We search 12 films that contain gallium for a minimum direct gap of 1.528 eV, with a tolerance of 0.040 eV. Candidates are calculated one by one using PBEsol in the unnamed plane-wave code. For each candidate the mean nearest-neighbour distance is already known from previous calculations, as shown below.

| candidate | crystal structure | film | mean nearest-neighbour distance (Å) |
|---|---|---|---|
| Al2Ga2GeO8(001) | C2/m | 22.9 Å | 1.831 |
| GaAg2BS4(100) | I-4 | 8.2 Å | 2.087 |
| AlGa4P5(11-20) | R3m | 5.8 Å | 2.337 |
| AlGaIn2P4(010) | Cm | 10.0 Å | 2.393 |
| Sc3GaIn2N6(010) | C2/m | 14.4 Å | 2.151 |
| Al2Ga2In2As3P3(10-10) | – | 7 Å, P at the surface | 2.395 |
| AlGaBi2(11-20) | P3m1 | 8.9 Å | 2.722 |
| GaCdSbSe(11-20) | R3m | 19.4 Å | 2.541 |
| GaAs(10-10) | wurtzite | 13.8 Å | 2.424 |
| AlGa4P2N3(11-20) | R3m | 6.8 Å | 2.004 |
| Ga3In2As5(11-20) | R3m | 8.3 Å | 2.475 |
| GaBiO3(001) | Pcca | 9.9 Å | 1.896 |

Earlier results for films that contain gallium suggest a rule. Those with a larger mean nearest-neighbour distance mostly show a smaller minimum direct gap, and this steers the choice.

The first candidate is AlGaBi2(11-20). Its minimum direct gap comes out as 0.715 eV. The value is too low. Sc3GaIn2N6(010), with a smaller mean nearest-neighbour distance of 2.151 Å, comes next and gives 0.745 eV. We need a higher value and therefore a smaller mean nearest-neighbour distance. The next candidate, Al2Ga2GeO8(001) (1.831 Å), yields 1.514 eV. With this result the target of 1.528 eV is met, and the search among the crystals is complete.